# Tuning the volume per atom of NaInO (P4/mmm) by biaxial strain in the (001) plane

This section finds the biaxial strain in the (001) plane at which the volume per atom of NaInO (P4/mmm) comes to 16.7 Å³, within 0.1 Å³, using calculations with PET-OMAD-S in UPET. Calculations are available only at -2.4, -1.2, 0, +1.2 and +2.4 %.

A first run at -1.2 % yields 16.4 Å³. The value found up to this point is too low. Stretching a crystal usually gives it more volume, so the search moves to 0 %, where the result is 16.7 Å³. This meets the target of 16.7 Å³ within the tolerance, which ends the search.